**Finding the biaxial strain in the (010) plane that gives Si3Sn3N8 (Pm) the wanted mean nearest-neighbour distance**

To find out at which biaxial strain in the (010) plane the mean nearest-neighbour distance of Si3Sn3N8 (Pm) equals 1.8255 Å within 0.0010 Å, a series of PBEsol runs was made in VASP. The available runs cover -1.2, 0, +1.2 and +2.4 %, and nothing in between or beyond.

The first run, at 0 %, gives 1.8180 Å. So far the result is too low. We know that stretching a crystal usually moves its atoms apart, so the search moves to +2.4 %. That run gives 1.8346 Å.

The last two points, joined by a straight line, hit the target at about +1.1 %. At +1.2 %, the nearest setting on offer, the result is 1.8260 Å. It is within the tolerance, so the search is done after three runs.

For reference, this is the full set of runs, in the order in which we made them.

```json
[
  {"strain (%)": 0, "mean nearest-neighbour distance (Å)": 1.8180},
  {"strain (%)": 2.4, "mean nearest-neighbour distance (Å)": 1.8346},
  {"strain (%)": 1.2, "mean nearest-neighbour distance (Å)": 1.8260}
]
```